We look for the pressure that gives ZrHfO4 (Pc) a mean nearest-neighbour distance of 2.0391 Å, within 0.0030 Å. Each run is a PBEsol calculation in Quantum ESPRESSO. Runs were possible at a fixed set of settings only. These were 0, 4, 8, 12 and 16 GPa.

We start at 0 GPa. The result is 2.0779 Å. The current value is too high. Here the physics helps, since pressure usually brings the atoms closer together. The next setting is therefore 8 GPa. It gives 2.0507 Å. Fitting a straight line to the last two runs gives about 11.4 GPa. So the next run is at 12 GPa. It gives 2.0377 Å. That is within the tolerance, and the search ends.